We look for the biaxial strain in the (001) plane that brings the band gap of TiO2 (I4_1/amd) to 1.91 eV. A deviation of 0.02 eV is allowed. The method is WC, in FLEUR. The structures come from an earlier relaxation with PBEsol. The choice of setting is limited to -2, -1, 0, +1 and +2 %.

The first run is at 0 %. It gives 2.09 eV. Too high, and one run gives no direction. A second run follows at −2 %. It gives 2.32 eV. From the last two runs, a straight line puts the target at about +1.6 %. The nearest setting is +2 %. There we get 1.91 eV. This is within the tolerance of the target value. We stop here after three runs.

The runs are collected in the following table, in the order they were made.

\begin{tabular}{lr}
\hline
strain (\%) & band gap (eV) \\
\hline
0 & 2.09 \\
-2 & 2.32 \\
2 & 1.91 \\
\hline
\end{tabular}